**Crystals of space group C2/c: crystal with a given minimum direct gap**

Question: which of the 8 crystals of space group C2/c has a minimum direct gap of 1.221 eV, within 0.100 eV? The minimum direct gap is calculated with LDA in CP2K, one candidate at a time.

The mean nearest-neighbour distance of each candidate is known from earlier calculations:

| candidate | mean nearest-neighbour distance (Å) |
|---|---|
| CaTiSiO5 | 1.758 |
| NiP2 | 2.160 |
| CO2 | 1.366 |
| BiSbN2F2 | 2.099 |
| Al2Ge2O7 | 1.720 |
| BiO2 | 2.117 |
| SnO2 | 1.936 |
| Na3BS3 | 2.226 |

Earlier results for crystals of space group C2/c show that those with a larger mean nearest-neighbour distance mostly have a smaller minimum direct gap. This guides the choice among the candidates.

1. First, Al2Ge2O7. Result: 3.913 eV.
2. Above the target, so the choice moves to a larger mean nearest-neighbour distance. BiO2 (2.117 Å) gives 1.158 eV.

The result matches the target 1.221 eV, so this is the crystal looked for. The search stops after two runs.